For Ge2BiSb3Te8 (Cm), we look for the share of Te replaced by Se at which the lattice parameter a equals 13.40 Å to within 0.04 Å. Each run uses PBEsol in the unnamed code. Only the settings 0, 37.5, 50, 75 and 100 % can be computed, and the search is restricted to them.

The first run, at 50 %, gives 12.98 Å. The first value is too low, and one point gives no direction. The run at 0 % returns 13.39 Å. That meets the target of 13.40 Å within the tolerance. The search ends after two runs.